The target is a maximum zone-centre phonon frequency without LO shift of 553.8 cm⁻¹ ± 10.0 cm⁻¹. Among 10 crystals of space group P4mm that contain oxygen, candidates are calculated one by one using LDA (CP2K).

The volume per atom of the candidates, known from previous calculations, is listed below.

| candidate | volume per atom (Å³) |
|---|---|
| MgSnO2 | 16.871 |
| PbTiO3 | 12.123 |
| ZnSnO2 | 16.113 |
| PbZrO3 | 14.017 |
| CdSnO2 | 16.229 |
| GaCuO2 | 11.583 |
| ZrTiSn2O6 | 12.952 |
| AlCuO2 | 10.055 |
| ZrTiGe2O6 | 12.452 |
| SnPbO3 | 13.267 |

For crystals of space group P4mm that contain oxygen, a lower maximum zone-centre phonon frequency without LO shift is mostly found together with a larger volume per atom, according to earlier results. Candidates are chosen accordingly.

For CdSnO2, the first candidate, the calculated maximum zone-centre phonon frequency without LO shift is 488.3 cm⁻¹.

The result is too low. Next is a crystal with a smaller volume per atom: ZnSnO2, with 16.113 Å³. It gives 547.9 cm⁻¹.

This crystal is therefore identified as the one sought, and no further candidates are examined.